A density of 4.61 g/cm³, within 0.01 g/cm³, was sought for Si3GeSnC3 (Cm) by varying the strain along [100] under uniaxial stress. All runs were performed with PBEsol in SIESTA 5.4.2. Only the values 0, +1, +2 and +3 % can be sampled in the calculations.

Initially, a value of 4.63 g/cm³ was obtained at 0 %. The result up to this point was too high. This, together with the fact that stretching a crystal usually lowers its density, led to +1 % being calculated next, and 4.60 g/cm³ was obtained. This result is within the tolerance, so the search was concluded. Exactly 4.61 g/cm³ would be obtained at about +0.67 %, according to interpolation between the runs.